For Y2Sc3In3N8 (Pmm2), the question is which share of In replaced by Al brings the lattice parameter c to 12.5699 Å, within 0.0300 Å. Runs with r2SCAN in the unnamed plane-wave code settle it. For this question the available settings are 0, 33.3, 66.7 and 100 %, and the answer must be drawn from among them.

Starting at 66.7 %, we find 12.7477 Å. That lies above the target, but from one point we cannot yet tell the direction. A second run at 33.3 % gives 12.9701 Å. A straight line through the last two points meets the target at about 93 %. The nearest available setting, 100 %, yields 12.5547 Å. This lies within the tolerance of the target, so the search ends after three runs.